**IrO2 (rutile): basal-plane product of resistivity and mean free path as a function of pressure**

Which pressure gives IrO2 (rutile) a basal-plane product of resistivity and mean free path of 10.688 ×10⁻¹⁶ Ω m²? The tolerance is 0.005 ×10⁻¹⁶ Ω m². Runs with PBEsol in VASP settle this. Only the settings 0, 1.5, 3 and 6 GPa are available for runs.

The search starts at 1.5 GPa. The value there is 10.703 ×10⁻¹⁶ Ω m². The target is lower. With one run only, the way to go is unclear. The next run is at 6 GPa. It gives 10.624 ×10⁻¹⁶ Ω m². A straight line through the two latest points reaches the target at roughly 2.4 GPa. The setting 3 GPa comes closest. The run there gives 10.678 ×10⁻¹⁶ Ω m². Between 1.5 GPa and 3 GPa there is no further setting. Their results enclose the target of 10.688 ×10⁻¹⁶ Ω m². Each misses the tolerance. The best available result is 10.678 ×10⁻¹⁶ Ω m², from 3 GPa. Interpolating linearly gives about 2.4 GPa for the target.